Target: a surface energy of 0.639 J/m² ± 0.030 J/m², among 9 films with (010) faces that contain germanium. Each surface energy is calculated individually with CHGNet 0.3.0 in the chgnet package.

The table lists the mean nearest-neighbour distance of each candidate, taken from earlier calculations.

```
candidate,crystal structure,film,mean nearest-neighbour distance (Å)
NiPtGe2(010),Pmn2_1,11.2 Å,2.439
Si2GeN4(010),P2_1/m,7.4 Å,1.720
TiSiGe(010),Fdd2,10.7 Å,2.609
PdGe(010),Pnma,5.4 Å,2.520
Ge2TeSe(010),Cm,6.1 Å,2.644
PtIrSiGe(010),P2_1/m,3.6 Å,2.395
Si4GeC3(010),Cm,6.4 Å,1.914
HfGe2(010),Cmcm,14.7 Å,2.713
CoNiGe2(010),Pmn2_1,15.8 Å,2.349
```

Previous results for films with (010) faces that contain germanium show mean nearest-neighbour distance and surface energy moving in opposite directions in most cases, with a larger mean nearest-neighbour distance usually paired with a lower surface energy. This guides the selection.

For Ge2TeSe(010), the first candidate, the calculated surface energy is 0.183 J/m². Below the target, so the search turns to a smaller mean nearest-neighbour distance. PtIrSiGe(010), at 2.395 Å, yields 0.923 J/m². A straight line through the last two results puts the target at a mean nearest-neighbour distance of about 2.491 Å. Of the remaining candidates, PdGe(010) comes nearest (2.520 Å) and gives 0.632 J/m². This crystal meets the target of 0.639 J/m² within tolerance, so the search stops.